# A scan over the biaxial strain in its plane to reach a wanted film height for Sb2Te3 (single layer)

Our aim is a film height of 7.36 Å for Sb2Te3 (single layer), within 0.02 Å. The setting to vary is the biaxial strain in its plane, and each run is a PBE calculation in CP2K 2026.2. Runs can be done at -3, -1.5, 0, +1.5 and +3 %, but not at any setting in between or beyond.

The first run, at 0 %, gives 7.45 Å.

Since the result is too high and the direction is not yet known, we make a second run at +1.5 %. The result is 7.35 Å. That is close enough to the target of 7.36 Å, so the search ends after two runs.